# Searching crystals of space group Imm2 that contain sulfur for a chosen effective hole mass

Among 10 crystals of space group Imm2 that contain sulfur, find one with an effective hole mass of 0.83 mₑ to within 0.03 mₑ. Each candidate needs its own PBEsol calculation in VASP. From earlier calculations we have the band gap of all candidates. The table lists them.

| candidate | band gap (eV) |
|---|---|
| Be4PbSe4S | 0.45 |
| Al2Se2S | 2.09 |
| MgHg2S3 | 0.54 |
| Mg2CdSe2S | 1.96 |
| Cd3SeS2 | 0.76 |
| MgZn2S3 | 2.43 |
| Cd3Te2S | 0.49 |
| Mg4ZnSe2S3 | 2.38 |
| MgCd2S3 | 1.68 |
| Be2HgSeS2 | 1.14 |

Among crystals of space group Imm2 that contain sulfur, a larger band gap mostly goes with a larger effective hole mass. We use this to choose the next candidate.

Our first choice is Mg2CdSe2S. The calculation gives 0.49 mₑ. The value falls short. We choose Mg4ZnSe2S3 next, since its band gap, 2.38 eV, is larger. It gives 0.84 mₑ. That matches 0.83 mₑ. The search ends after two runs.